Target: a lattice parameter a of 3.904 Å for PbTiO3 (P4mm), within 0.002 Å. I vary the pressure and calculate with PBEsol, using CP2K 2026.2. My choice is limited to 0, 4, 8 and 12 GPa.

I start at 0 GPa. It gives 3.914 Å. Current result: too high. Because pressure usually shortens the lattice parameters, the next setting is 4 GPa. It gives 3.905 Å. This is close enough to 3.904 Å. The search ends after two runs.